**Finding the biaxial strain in the (0001) plane that gives CaZn2Sb2 (P-3m1) a chosen mean nearest-neighbour distance**

We look for the biaxial strain in the (0001) plane that gives CaZn2Sb2 (P-3m1) a mean nearest-neighbour distance of 2.7627 Å, within 0.0010 Å, using r2SCAN calculations in GPAW 26.7.0. The available runs cover -1.5, -1, -0.5 and 0 % and nothing in between.

A first run at 0 % returns 2.7887 Å. So far the result is too high, and stretching a crystal usually moves its atoms apart. That points the search toward -1 %, where the value becomes 2.7713 Å.

A linear estimate from the last two results points to about -1.49 %. We run the nearest available setting, -1.5 %, and get 2.7629 Å. With the target reached within the tolerance, no further runs are needed. In total the search took three runs.